## Going through crystals that contain cadmium to hit a chosen effective electron mass

Which of these 12 crystals that contain cadmium has an effective electron mass of 0.105 mₑ, within 0.010 mₑ? We find out by calculating effective electron mass for one candidate after another with PBE in VASP.

From earlier calculations we already know the band gap for every candidate. The table lists them.

```
candidate     structure  band gap (eV)
MgZnCd2O4            Cm           0.57
ZnCd2Te3             Cm           0.60
Zn5CdSe2S4         P3m1           1.28
Li2CdCl4         spinel           3.57
Mg2Cd2Te3Se         R3m           0.72
Cd2Sn3O8           C2/m           1.07
Zn3Cd4Te7          Imm2           0.66
CdHg5Te6             C2           0.58
Mg6ZnCdO8          C2/m           2.57
Zn5CdO6              Cm           0.43
ZnAl4CdO8         F-43m           3.11
MgZn2CdTe3Se         Pm           0.89
```

Earlier results for crystals that contain cadmium show that those with a larger band gap mostly have a larger effective electron mass. We can use that to guide the choice.

The first candidate is ZnCd2Te3, which gives 0.058 mₑ.

Since the result is below the target, we pick Cd2Sn3O8 with its larger band gap of 1.07 eV. That gives 0.208 mₑ.

From a straight line through the last two results, the target sits at about 0.75 eV in band gap. Nearest of the remaining candidates is Mg2Cd2Te3Se (0.72 eV), which gives 0.111 mₑ.

So the search stops here: this crystal is the one, found after three runs.